So, for HgZnTe2 (I-42d): which thickness of a film with (110) faces brings its electron affinity to 3.667 eV, to within 0.010 eV? We'll work it out with HSE12s, using the unnamed code. Before any of this, the crystal structures were relaxed using HSE06. The runs are limited to 6.7, 8.9, 11.1 and 13.4 Å, with nothing in between.

We start at 6.7 Å and get 3.606 eV.

Too low on the first try, and that was at the end of the range, so there is nothing further in that direction. We go to 8.9 Å, which comes out at 3.670 eV.

So we're within the tolerance, and that ends the search.